The task: find the thickness of a film with (100) faces at which PdSe2 (Pa-3) has a density of states near the Fermi level of 0.46 states/eV per atom, give or take 0.02 states/eV per atom. Each trial is a PBEsol calculation run in CP2K 2026.2. Keep in mind that results can be obtained for 6.3, 9.5, 12.6 and 15.8 Å only, so those are the settings we can check.

At 6.3 Å, the first calculation gives 0.26 states/eV per atom. We began at one end of the range and got a value below the target. The search can only continue in one direction now. Trying 12.6 Å gives 0.47 states/eV per atom. We are within the tolerance now, and the search stops.